A crystal with a chosen net spin moment per atom among crystals that contain barium

Among 12 crystals that contain barium, the task is to find one with a net spin moment per atom of 0.19 μB, within 0.02 μB. Candidates were run with PBE in VASP, one by one.

Earlier calculations give the following values of mean nearest-neighbour distance for the candidates.

\begin{tabular}{lr}
\hline
candidate & mean nearest-neighbour distance (Å) \\
\hline
BaCaFe2O6 (P4/mmm) & 2.077 \\
Ba2HfCrO6 (P4/mmm) & 2.165 \\
Ba3V2O7 (I4/mmm) & 2.164 \\
Ba2NiWO6 (Fm-3m) & 2.151 \\
Ba2TaCoO6 (P4/mmm) & 2.151 \\
BaSrMnCoO5 (Pmmm) & 2.097 \\
Ba2VRuO6 (P4/mmm) & 2.136 \\
Ba2Ti2Co2As4O (I4/mmm) & 2.510 \\
BaVS3 (P6\_3/mmc) & 2.573 \\
BaFeHgAs2 (I-4m2) & 2.829 \\
Ba2MnMoO6 (Fm-3m) & 2.165 \\
Ba3SrMn4O12 (P-3m1) & 2.110 \\
\hline
\end{tabular}

For crystals that contain barium, previous calculations suggest a simple rule: where the mean nearest-neighbour distance is larger, the net spin moment per atom is mostly smaller. The next candidate is picked accordingly.

The first candidate is BaFeHgAs2, whose net spin moment per atom comes out at 0.00 μB.

That is too low, so a crystal with a smaller mean nearest-neighbour distance comes next: BaVS3, with a mean nearest-neighbour distance of 2.573 Å. It gives 0.15 μB.

Drawing a straight line through the two most recent results gives a mean nearest-neighbour distance of roughly 2.505 Å. Among those left, Ba2Ti2Co2As4O (2.510 Å) is nearest, and its result is 0.11 μB.

With Ba2Ti2Co2As4O the value went the wrong way, contrary to the rule of thumb. Clearly the mean nearest-neighbour distance does not decide everything, and the search goes on. Since the value is too low, the next candidate should have a smaller mean nearest-neighbour distance. That is Ba2HfCrO6, at 2.165 Å, and it yields 0.20 μB.

This crystal meets the target of 0.19 μB and is the one we wanted. The search took four runs.